To find the biaxial strain in the (0001) plane that brings the volume per atom of TiSiC2 (P3m1) to 11.327 Å³ (within 0.009 Å³), a series of MACE-MPA-0+D3(BJ) calculations was run in MACE. Runs are available only at -0.75, 0, +0.75 and +1.5 %.

The first run, at 0 %, gives 11.345 Å³. So far the value is too high, and stretching a crystal usually gives it more volume. On that basis −0.75 % is next. Outcome: 11.323 Å³. The result meets the target (11.327 Å³) within tolerance. Search complete.